**Target density of RbI (rock salt): determination of the pressure**

The pressure is sought at which RbI (rock salt) has a density of 4.3 g/cm³ within 0.1 g/cm³. Each run is a PET-OMAD-S calculation in UPET 0.3.1. The choice of setting is restricted to 0, 1.5, 3 and 4.5 GPa.

Starting at 0 GPa gives 3.6 g/cm³.

With the value too low and given that pressure raises the density, the next run uses 3 GPa. It gives 4.3 g/cm³.

This meets the target within the tolerance, and no further runs are needed.